At which shear strain between [010] and [100] does the mean nearest-neighbour distance of Ni3Pt (Cmmm) reach 2.514 Å, within 0.002 Å? PBEsol calculations in VASP are used to find out. Runs are available only at 0, +1.5, +3 and +4.5 %.

The search starts at +1.5 %, where the value is 2.527 Å.

Too high, but one run gives no direction. A second run at 0 % yields 2.541 Å.

From the last two runs, a straight line places the target at roughly +2.9 %, so the nearest available setting, +3 %, is run next and gives 2.514 Å.

The search is complete after three runs, since this value is within the tolerance.